**K2WCl6 (Fm-3m): setting the formation energy by share of Cl replaced by Br**

Calculations with PBE, run in VASP, are used to find the share of Cl replaced by Br at which K2WCl6 (Fm-3m) has a formation energy of −1.3378 eV/atom to within 0.0100 eV/atom. Calculations are restricted to 0, 33.3, 50, 83.3 and 100 %, with no values in between.

First run: −1.1249 eV/atom at 83.3 %.

The value is too high. With only one run the direction is unknown, so a second run follows at 100 %, giving −1.0848 eV/atom.

The last step went the wrong way, so the next run is at 50 %, on the other side. It gives −1.2076 eV/atom.

The last step helped but did not reach the target. The next run, at 0 %, gives −1.3356 eV/atom.

The result is close enough to the target, and no further runs are needed.